**The net spin moment per atom of W (bcc) as the share of W replaced by Fe is varied**

Our question concerns W (bcc): what share of W replaced by Fe brings its net spin moment per atom to 2.1 μB, give or take 0.1 μB? To find out, we run PBEsol calculations in VASP 6.6.1. Only 25, 50, 75 and 100 % are available as settings for the runs, and any answer must be chosen from among them.

We begin with a run at 25 %, which gives 0.5 μB. Run one took an extreme setting and fell short. Settings on one side are all that is left. Trying 50 % gives 0.9 μB.

The result improved but did not reach the target, so we continue to 100 %, where the calculation gives 2.1 μB. This result is within the tolerance, which completes the search.